For Zr2SiGeO8 (I-4m2), which biaxial strain in the (110) plane brings the mean nearest-neighbour distance to 1.766 Å, give or take 0.001 Å? We find out by running r2SCAN in the unnamed code. In this set of calculations, runs are possible at -1, 0, +1 and +2 % and nowhere in between.

The first run, at -1 %, gives 1.754 Å. The current value is too low. From physics, stretching a crystal usually moves its atoms apart, so the search moves on to 0 %. The result is 1.758 Å. The last two runs, joined by a straight line, point to roughly +2.0 %. We take +2 %, the nearest option, which gives 1.766 Å. This is within the tolerance, and no further runs are needed.

All runs so far, listed in the order they were done:

```
strain (%)  mean nearest-neighbour distance (Å)
-1                                        1.754
0                                         1.758
2                                         1.766
```